Looking through crystals that contain titanium for a set value of c-axis Drude plasma energy

We are looking for a crystal with a c-axis Drude plasma energy of 4.08 eV, give or take 0.10 eV, among 11 crystals that contain titanium. Each candidate is calculated in turn with PBE, using VASP 6.6.1.

The Fermi velocity of each candidate is known from earlier calculations:

```
candidate         mean Fermi velocity (×10⁵ m/s)
Ti2N (R-3m)                                2.907
HfTiC (R3m)                                3.122
TiAl2W (P4/mmm)                            3.322
TiCoRuW (P4mm)                             3.334
TiAl2Rh (P4/mmm)                           3.639
Ti2AlCo (R3m)                              1.991
ZrTiC (R3m)                                3.141
TiCrC (P3m1)                               1.750
TiMoN (R3m)                                3.654
TiNi (P4/mmm)                              3.202
Ti2AlRh (P4/mmm)                           2.824
```

As a guide: in earlier results for crystals that contain titanium, a higher Fermi velocity usually came with a higher c-axis Drude plasma energy.

A first run on TiAl2Rh returns a c-axis Drude plasma energy of 3.76 eV. Since that is too low, TiMoN is run next for its higher Fermi velocity (3.654 ×10⁵ m/s). It gives 4.06 eV. This crystal is the one sought, and the search ends.